Goal: the thickness of a film with (110) faces at which the surface energy of ScN (rock salt) reaches 2.600 J/m², within 0.009 J/m². Calculations with PBE in Quantum ESPRESSO 7.5 answer this. Only the settings 6.4, 9.6, 12.8 and 16 Å are available for runs.

Starting at 16 Å gives 2.651 J/m². Result of the first run: too high, at the end of the range of settings. The search therefore continues on the one remaining side, with 12.8 Å, which gives 2.637 J/m². Right direction, too short a step. We continue to 9.6 Å and get 2.598 J/m². That lies within tolerance of the target of 2.600 J/m². The search ends after three runs.